At which biaxial strain in the (001) plane does the mean nearest-neighbour distance of Ti2ZnPd (P4/mmm) come to 2.730 Å, within 0.001 Å? This was determined from PBE calculations in GPAW 26.7.0. Within this study, runs can be made at -1, 0, +1 and +2 % and at no other setting.

We started at +2 %, which gives 2.748 Å. At this stage the result was too high. It is known that stretching a crystal usually moves its atoms apart, so 0 % was chosen next, giving 2.735 Å. Linear estimation from the last two results places the target near -0.8 %, so we ran -1 %, which yields 2.729 Å. The result agrees with the target of 2.730 Å within the tolerance, so the search stopped here.